**Finding the right strain along [100] under uniaxial stress for a chosen density in AuSn4 (Ccce)**

We look for the strain along [100] under uniaxial stress that gives AuSn4 (Ccce) a density of 8.86 g/cm³, within 0.01 g/cm³. Each run is a PBEsol calculation in VASP. Runs were possible at a fixed set of settings only. These were 0, +1.2, +2.4 and +3.6 %.

At 0 %, the calculation gives 8.96 g/cm³. The search tries +1.2 % next and gets 8.94 g/cm³. The reason for this choice is simple. The value was too high, and stretching a crystal usually lowers its density. We keep going the same way, to +3.6 %. That gives 8.86 g/cm³. The value is within the tolerance. No further runs are needed.